### Finding a suitable minimum direct gap among crystals that contain silicon

We have 12 crystals that contain silicon and want one whose minimum direct gap is 3.520 eV, give or take 0.100 eV. The minimum direct gap is calculated with VASP 6.6.1 at the optB88-vdW level, one crystal at a time. Earlier calculations give the mean nearest-neighbour distance for every candidate, as shown here.

```
candidate     structure  mean nearest-neighbour distance (Å)
Si3Ge              P2/m                                2.380
SiS2          CdI2 type                                2.327
SiC              P6_3mc                                1.895
SiSeS              P3m1                                2.400
HfSiO4         I4_1/amd                                1.716
SiC5               P3m1                                1.594
SiGe                 Cm                                2.397
SrAlSiH            P3m1                                2.117
AlSiS              R-3m                                2.344
TiPtSi     half-Heusler                                2.555
Si3Ge5            P-43m                                2.446
Si2Bi2O7          Fd-3m                                1.951
```

We can use earlier results for crystals that contain silicon here: those with a larger mean nearest-neighbour distance mostly have a smaller minimum direct gap, so this guides the choice. First, SiS2: the calculation gives 1.962 eV. We are below the target, so we go to Si2Bi2O7, whose mean nearest-neighbour distance is smaller at 1.951 Å. This gives 3.478 eV. The result is near enough to 3.520 eV, and this crystal is the one we wanted.